For Mg4TeSe3 (Pm-3m), at which biaxial strain in the (111) plane does the in-plane stress come to -2.85 GPa within 0.30 GPa? This is settled by HSE06 calculations in the unnamed code. Only -2, -1, +1 and +2 % are on offer as run settings.

A first calculation at +1 % comes out at 1.26 GPa.
-1 % was chosen next because more stretching needs more tensile stress and the last value was too high. It comes out at -1.35 GPa.
On a straight line through the last two results, the target would lie at about -2.1 %. The nearest setting to hand is -2 %. It gives -2.81 GPa.
That is near enough to -2.85 GPa. Search finished after three runs.

Table of runs below, listed in the order they were carried out.

```
strain (%)  in-plane stress (GPa)
1                            1.26
-1                          -1.35
-2                          -2.81
```